### Finding a crystal with the wanted minimum direct gap among crystals of three elements

The goal is a minimum direct gap of 1.42 eV, within 0.20 eV, among 11 crystals of three elements. We calculate candidates one by one with G0W0@PBE in ABINIT 10.8.3. The crystal structures used here are relaxed beforehand with r2SCAN+D3(BJ).

Below, each candidate comes with its known mean atomic mass.

```
candidate	mean atomic mass (u)
HfTiS4 (P3m1)	59.1
ZrHfS4 (P3m1)	66.3
MoTeS (P6_3mc)	85.2
ZrSnS4 (P-3m1)	56.4
HfPtS4 (P2/m)	83.6
CdH2O2 (P-3m1)	29.3
MgH2O2 (P-3m1)	11.7
HfSnS4 (P3m1)	70.9
MgZnCl4 (P-4m2)	38.6
BiTeCl (P6_3mc)	124.0
HfSnSe4 (P-3m1)	102.2
```

Among crystals of three elements, a higher mean atomic mass mostly goes with a smaller minimum direct gap, according to earlier results. This guides which candidate we try.

The first candidate is ZrSnS4, and its minimum direct gap comes out as 2.41 eV. Too high, so we pick HfSnS4, with a higher mean atomic mass of 70.9 u, and get 2.81 eV. Contrary to the rule of thumb, the value for HfSnS4 lies further off, so the mean atomic mass is not the whole story. Since the value is too high, we try MoTeS, which has a higher mean atomic mass (85.2 u). It gives 1.76 eV. We need a lower result, so we take HfSnSe4, with a higher mean atomic mass of 102.2 u. The calculation gives 1.59 eV. This crystal matches the target of 1.42 eV, and the search ends.